We ask at which share of K replaced by Li the transverse speed of sound of KI (rock salt) reaches 1.42 km/s, within 0.01 km/s, and answer with PBEsol calculations in Quantum ESPRESSO. Runs are available at 0, 25, 75 and 100 % and at no other setting.

The search begins at 25 %, which gives 1.44 km/s. Too high so far. Lacking a direction from a single run, we calculate at 75 % and obtain 1.65 km/s. The value moves away from the target, so the next run lies on the other side, at 0 %, and yields 1.39 km/s. Settings 0 % and 25 % are neighbours, and their results enclose the target of 1.42 km/s. Neither result lies within the tolerance, so the search stops without a match. The nearest result belongs to 25 % (1.44 km/s), and a straight line between the two reaches 1.42 km/s at roughly 15 %.